Choosing the strain along [100] under uniaxial stress that gives Ti2NbAl3Co2 (Pmm2) a wanted mean nearest-neighbour distance

Using PBE in VASP 6.6.1, we look for the strain along [100] under uniaxial stress that brings the mean nearest-neighbour distance of Ti2NbAl3Co2 (Pmm2) to 2.582 Å, within 0.001 Å. What we have to work with is a fixed set of settings, namely -3.6, -2.4, -1.2 and 0 %.

We start at 0 %, which gives 2.590 Å. The value so far is too high, and since stretching a crystal usually moves its atoms apart, the next setting to try is −2.4 %, which gives 2.586 Å. Since the last step went the right way without reaching the target, −3.6 % is next, and it gives 2.582 Å. This lands close enough to 2.582 Å, so we are done after three runs.